Among 9 crystals of three elements, a crystal with an extinction coefficient at 193 nm within 0.060 of 1.476 is sought. Each candidate is calculated in turn with r2SCAN, using VASP 6.6.1. Values of the band gap for all candidates were available from earlier calculations and are collected below.

| candidate | band gap (eV) |
|---|---|
| Mg5CdO6 (P-6m2) | 2.24 |
| MgSiO3 (R-3) | 7.11 |
| CaWSe4 (I4_1/a) | 0.66 |
| AgNbO3 (P4mm) | 1.84 |
| AgGaS2 (I4/mcm) | 0.34 |
| Bi2TeO6 (Cmce) | 2.00 |
| MgSiO3 (Cmcm) | 6.02 |
| RbCdF3 (cubic perovskite) | 3.90 |
| ZrVN2 (P4/mmm) | 0.00 |

Since earlier results for crystals of three elements mostly pair a larger band gap with a lower extinction coefficient at 193 nm, the candidates are chosen accordingly.

For the first candidate, MgSiO3 (R-3), the extinction coefficient at 193 nm comes out as 0.000. This is too low, so a crystal with a smaller band gap is next: AgNbO3, with a band gap of 1.84 eV. It gives 1.513. The crystal matches the target value 1.476 within the tolerance, which ends the search.